We want to find the share of Cs replaced by K at which CsF (rock salt) has a mean nearest-neighbour distance of 2.84 Å, give or take 0.02 Å. To get there, we run PET-MAD-S 1.6+D3(BJ) in UPET. The runs are limited to 0, 12.5, 50, 75 and 100 %, with nothing in between.

At 12.5 %, the result is 2.91 Å. The value is above the target, but one run doesn't tell us which way to move. At 0 % we get 2.99 Å. That step took us further off, so we switch sides and try 75 %. It gives 2.76 Å. From a straight line through the last two runs, the target should be around 49 %. We run at 50 %, the nearest available setting, and get 2.85 Å. This result meets the target within the tolerance, and with four runs made, we're finished.

For reference, this is the full list of runs, kept in the order we ran them.

```
share replaced (%)  mean nearest-neighbour distance (Å)
12.5                                               2.91
0                                                  2.99
75                                                 2.76
50                                                 2.85
```